Matching a wanted band gap within crystals of three elements

Among 11 crystals of three elements, I looked for one with a band gap of 3.1 eV, within 0.2 eV. I calculated the band gap with HSE06 in VASP, one candidate at a time.

Earlier calculations give the mean nearest-neighbour distance for all candidates. I list them below.

```
candidate  structure  mean nearest-neighbour distance (Å)
HgPb4Te5        C2/m                               3.1396
ZrSO          P4/nmm                               2.3669
CuInS2         I-42d                               2.3763
VInO4           P2/c                               1.8216
SrMg2As2       P-3m1                               2.7782
TiSiO4         F-43m                               1.6459
ScVO4       I4_1/amd                               1.7682
Pt4Se3S          P-1                               2.3709
NaCN            Pmmn                               1.6097
Si2N2O        Cmc2_1                               1.6611
Al2Ga3As5       Imm2                               2.4567
```

Earlier results show that, among crystals of three elements, a larger mean nearest-neighbour distance mostly goes with a smaller band gap. This guided which candidate I tried next.

First I calculated TiSiO4 and got 5.9 eV. The result was above the target, so the next run was Pt4Se3S, with its larger mean nearest-neighbour distance of 2.3709 Å. It gave 1.0 eV. That is too low, so I moved to a crystal with a smaller mean nearest-neighbour distance: VInO4, at 1.8216 Å. It gave 3.1 eV. This crystal is the one I was looking for, so the search ends here.